To find a crystal among 15 crystals of space group R-3m whose elastic constant C33 equals 47.5 GPa within 10.0 GPa, we calculated the elastic constant C33 candidate by candidate using PET-OMat-S in UPET. The table below lists the volume per atom of each candidate, as known from earlier calculations.

| candidate | volume per atom (Å³) |
|---|---|
| SmLuTe2 | 29.24 |
| Co3Ni2Si10 | 12.92 |
| Fe6CoPt | 12.30 |
| CrFeRh4Ge2 | 13.95 |
| MnFe3 | 11.19 |
| GdIr3 | 17.99 |
| InPb | 29.98 |
| Ag3Au3Sn2 | 19.89 |
| Fe4Ni2Pt | 12.33 |
| Zn3In2 | 21.43 |
| K4PbP2 | 39.15 |
| Ta2Mo3 | 16.66 |
| BeSnSe2 | 20.73 |
| NaInTe2 | 31.26 |
| Ti4NbN5 | 9.89 |

Earlier results for crystals of space group R-3m link a larger volume per atom to a lower elastic constant C33 in most cases, and this tendency served as a guide in choosing among them.

The first candidate, SmLuTe2, gives an elastic constant C33 of 74.5 GPa. The value exceeds the target, and we therefore selected NaInTe2, whose volume per atom of 31.26 Å³ is larger. Its calculation gives 42.7 GPa. This candidate is accordingly the crystal in question, which brought the search to an end.